## Screening crystals of space group Pm by band gap

The aim is to find, among 13 crystals of space group Pm, one with a band gap of 1.936 eV, give or take 0.100 eV. Candidates are calculated one by one with LDA in CP2K. Structure relaxation was done separately, with r2SCAN, ahead of the calculations reported here. Already known for all candidates is the mean atomic mass, listed below.

| candidate | mean atomic mass (u) |
|---|---|
| Ga3In5Sb5P3 | 92.8 |
| ScGa3N4 | 38.8 |
| GaAl3N4 | 25.8 |
| Sc2AlBN4 | 23.0 |
| AlIn3N4 | 53.4 |
| Al3In2B3N8 | 28.4 |
| Al2GaIn5Sb2P6 | 70.4 |
| AlAg | 67.4 |
| ScIn3N4 | 55.7 |
| MgZn2CdO4 | 41.4 |
| Bi4IBr3O4 | 105.5 |
| CuAgGe2P2S2 | 55.3 |
| ScAl3N4 | 22.7 |

Among crystals of space group Pm, a higher mean atomic mass has mostly gone with a smaller band gap in earlier results. That is used here to pick candidates.

The search opens with MgZn2CdO4, and the result is 0.615 eV. That is too low, so a crystal with a lower mean atomic mass is next: ScAl3N4, whose mean atomic mass is 22.7 u. It gives 3.552 eV. Using a linear estimate, a mean atomic mass of about 33.0 u should hit the target. The best match left is Al3In2B3N8, with 28.4 u, and its result is 2.030 eV. That is a match, which ends the search after three runs.